# Finding a target longitudinal speed of sound within crystals that contain ruthenium

Using PBEsol in the unnamed plane-wave code, we calculate the longitudinal speed of sound of 8 crystals that contain ruthenium one by one until a value of 5.895 km/s, within 0.030 km/s, is found. Earlier calculations provide the volume per atom for every candidate. These values are collected below.

| candidate | structure | volume per atom (Å³) |
|---|---|---|
| Al3NiCuRu | P3m1 | 12.6 |
| Ti2Ru3W | P4/mmm | 14.2 |
| Sc2TaNbRu4 | P4/mmm | 15.5 |
| AlRhRuW | P4mm | 13.8 |
| Al4Rh3Ru | Im-3m | 13.1 |
| Ir3RuO8 | Immm | 10.5 |
| Sc2TaNbRu4 | P4/nmm | 15.5 |
| Ta4Cr3RuN4 | I4mm | 11.1 |

Earlier results for crystals that contain ruthenium show that those with a larger volume per atom mostly have a lower longitudinal speed of sound. This tendency guides the choice among the candidates.

We start with Al3NiCuRu, which gives 6.009 km/s. Because this is too high, the search moves to Al4Rh3Ru, a crystal with a larger volume per atom of 13.1 Å³. Its result is 6.801 km/s. The calculation for Al4Rh3Ru does not follow the rule of thumb, since the result moves away from the target. Other factors besides the volume per atom matter, so we continue. Since the result is too high, the next candidate should have a larger volume per atom. We choose Sc2TaNbRu4 (P4/mmm), with 15.5 Å³, and obtain 5.905 km/s. With this result, the crystal sought has been found, after three runs in total.